Out of 9 crystals that contain lanthanum, we want the one with a density of states near the Fermi level of 0.730 states/eV per atom, within 0.008 states/eV per atom. Candidates are calculated in turn with PW91, using GPAW 26.7.0. This table gives the known mean atomic mass for every candidate.

| candidate | structure | mean atomic mass (u) |
|---|---|---|
| LaGa2 | P6/mmm | 92.8 |
| LaS | rock salt | 85.5 |
| LaCu2 | P6/mmm | 88.7 |
| LaPb2 | P6/mmm | 184.4 |
| LaTe | rock salt | 133.3 |
| LaSi2 | P6/mmm | 65.0 |
| LaSe | rock salt | 108.9 |
| LaZn | CsCl type | 102.1 |
| LaH2 | fluorite | 47.0 |

The choice follows a trend seen for crystals that contain lanthanum. Earlier results show that a higher mean atomic mass mostly comes with a higher density of states near the Fermi level.

The first calculation, for LaS, gives a density of states near the Fermi level of 0.584 states/eV per atom. Below the target, so a higher mean atomic mass is next: LaSe with 108.9 u. Result: 0.636 states/eV per atom. Too low, which points to a higher mean atomic mass. LaTe, at 133.3 u, gives 0.727 states/eV per atom. That is close enough to 0.730 states/eV per atom. This crystal is the answer, and the search took three runs.